This section looks for the pressure at which the mean nearest-neighbour distance of V (bcc) comes to 2.576 Å (to within 0.004 Å). The calculations use PBE in Quantum ESPRESSO. Calculations can be run only at the following settings: 0, 5, 10 and 20 GPa.

Starting at 0 GPa, we obtain 2.595 Å.

So far the result is too high. Given that pressure usually brings the atoms closer together, the setting on the side indicated is 10 GPa, and it yields 2.552 Å.

From the last two runs, a linear estimate places the target near 4.4 GPa. The run at 5 GPa, the nearest available, yields 2.573 Å.

This is within the tolerance of the target, and the search is complete.